The pressure at which Sr2Ti3PbO9 (P4/mmm) has a mean nearest-neighbour distance of 2.08 Å (tolerance 0.01 Å) is determined from a series of PBE calculations with VASP. Calculations are available only at 0, 4, 8 and 16 GPa.

An initial calculation at 0 GPa gives 2.13 Å. It is known that pressure usually brings the atoms closer together. As the value so far is too high, the search continued with 4 GPa. The result was 2.12 Å.

A straight line through the last two runs reaches the target at about 20.0 GPa. The nearest available setting is 16 GPa, which gives 2.08 Å. This is within the tolerance of the target, and the search ends.